**Determination of the share of B replaced by In that gives BAs (zinc blende) a specified mean nearest-neighbour distance**

The task is to determine the share of B replaced by In at which the mean nearest-neighbour distance of BAs (zinc blende) reaches 2.69 Å, within 0.03 Å. This is addressed by calculations with SevenNet-0 in SevenNet. Calculations are available only at the following settings: 0, 25, 75 and 100 %.

The first run, at 75 %, gives 2.33 Å. The value is too low, and one run alone does not indicate the direction of change. A second run at 0 % gives 2.09 Å.

The last step went in the wrong direction, so the next run is made at 100 %, on the other side. It gives 2.68 Å. The result agrees with the target of 2.69 Å within the tolerance, so no further runs are needed.

A summary of the runs, arranged in the order in which they were made, is given in the following table.

```
share replaced (%),mean nearest-neighbour distance (Å)
75,2.33
0,2.09
100,2.68
```